**Screening crystals that contain gallium for a prescribed elastic constant C44**

The question to be answered is which of 11 crystals that contain gallium has an elastic constant C44 of 23 GPa, within 3 GPa. The elastic constant C44 is calculated for one candidate at a time with MACE-MPA-0 in MACE. The volume per atom of each candidate is known from earlier calculations and is listed in the table below.

| candidate | volume per atom (Å³) |
|---|---|
| Ga2BiAs (P3m1) | 28.634 |
| V2Ga2Fe3Co (R3m) | 11.892 |
| MgAlGaSe4 (R3m) | 24.591 |
| AlGa2Sb2As (P3m1) | 27.445 |
| YSc2GaN4 (R-3m) | 11.823 |
| Sc3Zn2GaO8 (R-3m) | 11.924 |
| Al2Ga2Fe7 (P-6m2) | 12.964 |
| Ti2GaCuS6 (R3) | 18.191 |
| AlGaIn2Sb4 (P-4m2) | 32.830 |
| GaAgSe2 (I-42d) | 25.846 |
| CsGaRe2O6 (P4/mmm) | 13.810 |

For crystals that contain gallium, earlier results indicate that the elastic constant C44 is mostly lower where the volume per atom is larger. This trend is used in choosing the next candidate.

The search is begun with Ga2BiAs, for which 16 GPa is obtained. A value below the target calls for a crystal with a smaller volume per atom. The choice falls on AlGa2Sb2As (27.445 Å³), which yields 23 GPa. Since the target of 23 GPa is met within the tolerance, this crystal is taken as the answer.